### Selecting from crystals of space group R-3m a crystal of given shear modulus

This section follows a search among 12 crystals of space group R-3m for a shear modulus of 147 GPa, within 6 GPa, in which the candidates are calculated one at a time with GFN1-xTB in tblite.

The volume per atom of each candidate is already known from earlier calculations and is listed in the following table.

| candidate | volume per atom (Å³) |
|---|---|
| Ag2ICl | 25.213 |
| GeSn4 | 31.834 |
| Nb4Se3 | 18.651 |
| Si5GeN8 | 9.202 |
| Si5SnN8 | 9.275 |
| SiSn4 | 31.409 |
| GeC | 12.923 |
| Cu2ICl | 20.520 |
| Si5PbN8 | 9.752 |
| CuAg3Cl4 | 20.202 |
| AlP | 22.786 |
| Ti5C2N3 | 9.466 |

Earlier results for crystals of space group R-3m show that those with a larger volume per atom mostly have a lower shear modulus. This guides the choice among the candidates.

The search starts with AlP, and the result is 26 GPa. As the last result is too low, we move to Si5GeN8, whose volume per atom is smaller at 9.202 Å³, and obtain 174 GPa. A straight line through the last two results puts the target at a volume per atom of about 11.680 Å³. Of the candidates left, GeC comes nearest, with 12.923 Å³, and it gives 93 GPa. Taking the last two results as lying on a straight line, one expects the target near a volume per atom of 10.442 Å³. We therefore calculate Si5PbN8, whose volume per atom of 9.752 Å³ is the closest left, and obtain 157 GPa. With the value of 157 GPa for Si5PbN8 as the nearest result, the search has reached its end. What has been computed so far, read together with the rule that shaped the search, requires a volume per atom between 9.752 Å³ and 12.923 Å³. Among the candidates still untried, none has a volume per atom in that range.